HfSiO4 (Cmmm): biaxial strain in the (100) plane required for a given strain normal to the plane

Calculations with PBE in VASP are used to find the biaxial strain in the (100) plane at which the strain normal to the plane of HfSiO4 (Cmmm) equals -1.34 % to within 0.10 %. No settings other than -2.4, -1.2, +1.2 and +2.4 % can be run.

At +1.2 %, the first calculation yields -0.65 %. The result so far is too high, and a crystal that is stretched in a plane usually gets thinner across it. On that basis the search continues with +2.4 %, which returns -1.30 %. The search ends here, since the result is close enough to the target. Total: two runs.